To identify, among 10 crystals that contain gallium, a crystal with a band gap of 4.5 eV to within 0.1 eV, PBEsol calculations in Quantum ESPRESSO 7.5 are carried out for one candidate after another. The geometries used here are those obtained from an earlier relaxation with PBE.

Each candidate's mean atomic mass is known from the outset and appears in the table that follows.

| candidate | structure | mean atomic mass (u) |
|---|---|---|
| AlGa2InCu2O8 | Pm | 38.3 |
| ScGaN2 | P3m1 | 35.7 |
| GaIn2SbP2 | P3m1 | 80.5 |
| GaInSbAs | P3m1 | 95.3 |
| Al3GaIn2N6 | P3m1 | 38.7 |
| Al3Ga2P5 | I-4m2 | 37.5 |
| GaF3 | R-3c | 31.7 |
| Ga2AsN | P3m1 | 57.1 |
| Al3GaB2As6 | Cm | 51.8 |
| Ga6Se7 | P2_1/m | 74.7 |

Which candidate to try is decided with reference to crystals that contain gallium, for which earlier work shows that a higher mean atomic mass is mostly accompanied by a smaller band gap.

1. Starting with GaIn2SbP2, one obtains a band gap of 0.0 eV.
2. The value lies below the target, and GaF3, whose mean atomic mass of 31.7 u is lower, is tried next. The result is 4.5 eV.

The target of 4.5 eV is matched to within the tolerance, and the search among the crystals stops here.